**What strain along [001] under uniaxial stress gives SrMnSbF (P4/nmm) the band gap we are after**

Calculations with PBEsol, run in VASP, are used to find the strain along [001] under uniaxial stress that brings the band gap of SrMnSbF (P4/nmm) to 0.28 eV, allowing 0.01 eV either way. The choice is limited, as the calculations can be carried out only at -3, -1.5, 0, +1.5 and +3 %.

The opening run is made at 0 % and returns 0.33 eV.

Too high, then. Since one result says nothing about the direction of change, a further run follows at +1.5 %, producing 0.31 eV.

The linear estimate from the two latest runs is about +3.7 %. Running at +3 %, the nearest possible setting, gives 0.29 eV.

That is within the tolerance, so the search stops here.